We search among 10 crystals that contain gallium for one with a volume per atom of 12.39 Å³ within 0.30 Å³, computing one candidate at a time with PBE in VASP. The following table gives the known mean atomic mass of each candidate:

| candidate | structure | mean atomic mass (u) |
|---|---|---|
| GaIn2N3 | P3m1 | 56.9 |
| Tb4Ga12Co | Im-3m | 90.1 |
| Ga2BSbAs2 | Cm | 70.3 |
| NdGaO3 | cubic perovskite | 52.4 |
| GaIn4N5 | R-3m | 59.9 |
| EuGaRu2As | I4mm | 99.7 |
| Al2GaInN4 | P1 | 36.8 |
| Al4GaN5 | C2/m | 24.8 |
| Er3Ga2Ni6 | Im-3m | 90.3 |
| Zn4GaCdOs2 | R-3m | 103.0 |

For crystals that contain gallium, earlier results link a higher mean atomic mass with a larger volume per atom in most cases. The next choice relies on this.

Candidate one is EuGaRu2As, which yields 18.81 Å³.

Too high. Next comes GaIn2N3, with a lower mean atomic mass of 56.9 u. We obtain 14.66 Å³.

The last two results define a line that meets the target at a mean atomic mass of roughly 33.5 u. We choose Al2GaInN4, with 36.8 u, and get 12.11 Å³.

This crystal matches the target of 12.39 Å³, and the search stops after three runs.